Calculations with PBE in GPAW are used to determine the pressure at which the lattice parameter c of LiZnB2 (P-6m2) equals 3.1808 Å, within a tolerance of 0.0020 Å. Each run must use one of the following settings: 0, 2, 4 and 6 GPa.

A first calculation is made at 0 GPa. The result is 3.2166 Å. It is known that pressure usually shortens the lattice parameters. With the present value too high, the search therefore continues with 4 GPa, and the result is 3.1917 Å. According to a straight line through the last two points, the target lies at roughly 5.8 GPa. At 6 GPa, the nearest available setting, the value is 3.1802 Å. With this value the target of 3.1808 Å is met within the tolerance, and the search is finished.

The table below lists all runs described above, in the order in which they were carried out.

| pressure (GPa) | c (Å) |
|---|---|
| 0 | 3.2166 |
| 4 | 3.1917 |
| 6 | 3.1802 |